Target: a density of 3.904 g/cm³ for GaCuCl4 (Cmmm), within 0.030 g/cm³, to be reached by adjusting the pressure. Runs use PBEsol in VASP. Possible settings: 0, 2, 4, 6 and 8 GPa only.

Run one is at 4 GPa and gives 4.059 g/cm³. Next run: 0 GPa, chosen because the value is too high and pressure raises the density. It gives 3.691 g/cm³. Drawing a straight line through the last two results puts the target near 2.3 GPa. Next run at 2 GPa, the nearest available, gives 3.921 g/cm³. The search ends with this run, as the result lies within the tolerance.